We search for the strain along [0001] under uniaxial stress that brings the transverse strain of Si5Ge5Sn2C2 (R3m) to 0.36 % within 0.04 %, using PBE in Quantum ESPRESSO. Runs are available at -2, -1, +1 and +2 % and at no other setting.

Our first run uses +1 % and returns −0.19 %. It is known that a crystal that is stretched in one direction usually shrinks across it. As the present result is too low, the search continues with −1 % and finds 0.19 %. From the last two runs, a linear estimate puts the target at about −1.9 %. The run at −2 %, the nearest available setting, returns 0.37 %. The result lies within the tolerance, which ends the search after three runs.

The following table records all runs of this study in the sequence in which we perform them.

| strain (%) | transverse strain (%) |
|---|---|
| 1 | −0.19 |
| −1 | 0.19 |
| −2 | 0.37 |